# A target effective hole mass among crystals of space group Pmn2_1

The question here is which of 15 crystals of space group Pmn2_1 has an effective hole mass of 0.92 mₑ, within 0.08 mₑ. The effective hole mass is calculated for one candidate at a time with r2SCAN in VASP. Earlier calculations give the minimum direct gap of each candidate, as listed below.

```
candidate   minimum direct gap (eV)
In2SeS                          1.9
AlSbAs2                         1.2
LaY2AlO6                        4.4
Cu2HgSiTe4                      0.4
GaInP2                          1.5
InBAsP                          0.5
FePI                            0.9
ZrGeO4                          2.6
LaLu2AlO6                       4.2
Ag3PS4                          1.6
YTi2CuO6                        0.9
B2PN                            1.0
TiSiO4                          2.0
InHO2                           2.5
GaCd2AgS4                       1.6
```

Earlier results for crystals of space group Pmn2_1 show that those with a larger minimum direct gap mostly have a larger effective hole mass. This guides the choice among the candidates.

A first calculation for InHO2 yields 1.12 mₑ. Too high a result points to a smaller minimum direct gap, and TiSiO4, at 2.0 eV, is calculated next, yielding 1.68 mₑ. Contrary to expectation, the value for TiSiO4 moves away from the target. Clearly minimum direct gap is not the only factor, and the search continues. Since the value is too high, a crystal with a smaller minimum direct gap is chosen next. This is AlSbAs2, with 1.2 eV, and it gives 0.45 mₑ. According to a linear estimate from the last two results, the target lies at a minimum direct gap of about 1.5 eV. Among those left, GaInP2 is nearest (1.5 eV) and gives 0.21 mₑ. Against the rule of thumb, GaInP2 lands further from the target, which shows that minimum direct gap alone does not decide the outcome. The search goes on. With the value too low, Ag3PS4 follows, having a larger minimum direct gap of 1.6 eV. It gives 0.97 mₑ. With this result inside the tolerance, the search among crystals ends after five runs.